Searching among crystals of four elements for a given density

Among 14 crystals of four elements, we look for one whose density comes to 8.18 g/cm³, allowing 0.20 g/cm³. The density is obtained with r2SCAN+SOC in the unnamed code, candidate by candidate. The following table gives the mean atomic mass, known already, for all candidates.

```
candidate,structure,mean atomic mass (u)
ScGa2BN4,P3m1,31.41
ZrZn4As2P2,P4/mmm,62.73
Li2NbBiO6,P4/m,41.18
WMoSiGe,Pmm2,95.13
Cu2ZnSnSe4,I-4,78.38
HfTaWC3,Imm2,96.55
LaAgBiSb,P4/nmm,144.38
Zr4Ti4Ag3Au,I4mm,89.75
LuScAs2O8,I-4m2,41.48
HfTaVC3,Imm2,74.40
Ti2SnPb3O9,Cm,65.34
SrBiIO2,Cmcm,91.10
CuAuPdSn2,P3m1,120.87
Cu2HgGeS4,I-42m,66.07
```

Within crystals of four elements, earlier results show the density mostly rising as the mean atomic mass does, so that a higher mean atomic mass points to a higher density. This guides the selection.

Calculated first, Li2NbBiO6 has a density of 5.69 g/cm³. With the last value too low, Ti2SnPb3O9 is taken next, as its mean atomic mass (65.34 u) is higher. The calculation yields 8.29 g/cm³. With this result inside the tolerance, the search among the crystals stops here.